# Which biaxial strain in the (0001) plane brings the density of WMo3Se4S4 (P3m1) to its target value

The question for this part of the work was at what biaxial strain in the (0001) plane the density of WMo3Se4S4 (P3m1) comes to 6.522 g/cm³, within 0.020 g/cm³. We answered it with r2SCAN+D3(BJ) calculations in VASP. The calculations could only be carried out at -2, -1, 0, +1 and +2 %, so the answer has to be read from these settings.

Our starting point was 0 %, where the calculation gave 6.623 g/cm³. Since stretching a crystal usually lowers its density, and the value found so far was too high, the search shifted to +2 %, where the result was 6.415 g/cm³. Following a straight line through the previous two results, we expected to meet the target at about +1.0 %. The closest available setting, +1 %, gave 6.517 g/cm³. The result matches the target of 6.522 g/cm³ within the tolerance, and with three runs made the search was finished.